Among 9 films with (10-11) faces, we look for one with a minimum direct gap of 2.8 eV within 0.1 eV. The minimum direct gap is calculated for one candidate at a time with PBEsol in Quantum ESPRESSO.

We list the mean nearest-neighbour distance of the candidates in the table below. The values are taken from earlier calculations.

```
candidate        crystal structure                    film  mean nearest-neighbour distance (Å)
La2SO2(10-11)                P-3m1                   6.2 Å                                 2.45
TiO2(10-11)                 P3_221                   3.9 Å                                 1.86
GaInO3(10-11)                  R-3                   8.6 Å                                 1.92
TiZnO3(10-11)                  R-3                   8.4 Å                                 1.86
Li2SnN2(10-11)               P-3m1                   7.5 Å                                 1.94
SrCd2Sb2(10-11)                  –  7 Å, Sr at the surface                                 2.93
CdTiO3(10-11)                  R-3                   4.3 Å                                 1.88
BaCd2Sb2(10-11)                  –  7 Å, Ba at the surface                                 2.92
SrSb2O6(10-11)               P-31m                   3.5 Å                                 2.00
```

Earlier results are available for films with (10-11) faces. They show that the minimum direct gap mostly falls as the mean nearest-neighbour distance rises, so a larger mean nearest-neighbour distance points to a smaller minimum direct gap. This guides the selection.

For GaInO3(10-11), the first candidate, the minimum direct gap is 1.3 eV. The value lies below the target. The next choice is TiO2(10-11), with a smaller mean nearest-neighbour distance of 1.86 Å. It gives 2.7 eV. This crystal meets the target within the tolerance. The search is complete.